### Searching films with (111) faces for a specified electron affinity

The task is to find which of 10 films with (111) faces has an electron affinity of 4.27 eV, within 0.20 eV. The electron affinity is calculated for one candidate at a time with PBE in CP2K 2026.2. For each candidate, the band gap from earlier calculations is given in the following table.

| candidate | crystal structure | film | band gap (eV) |
|---|---|---|---|
| Cs2TeCl6(111) | Fm-3m | 6.2 Å | 2.74 |
| CaBrCl(111) | – | 8 Å, Br at the surface | 4.94 |
| CaClF(111) | – | 8 Å, F at the surface | 4.60 |
| BaF2(111) | fluorite | 10.8 Å | 6.11 |
| Cd3Br2F4(111) | – | 10 Å, Br at the surface | 2.05 |
| Si(111) | diamond | 9.5 Å, H-capped | 1.34 |
| Cu2O(111) | Pn-3m | 9.9 Å | 0.48 |
| Cs2SnI6(111) | Fm-3m | 20.9 Å | 0.31 |
| CdF2(111) | fluorite | 9.5 Å | 3.07 |
| Cd3Cl2F4(111) | – | 10 Å, Cl at the surface | 2.85 |

For films with (111) faces, earlier results indicate that the electron affinity is mostly smaller where the band gap is larger. This trend is used to select the next candidate.

The search begins with CaClF(111), which gives 1.58 eV. Since the value falls short of the target, the search moves to a smaller band gap and takes Si(111) (1.34 eV). Its result is 3.49 eV. With the value too low, the next choice is Cu2O(111), whose band gap of 0.48 eV is smaller. The calculation gives 4.40 eV. This lies within the tolerance, which identifies this crystal as the one sought.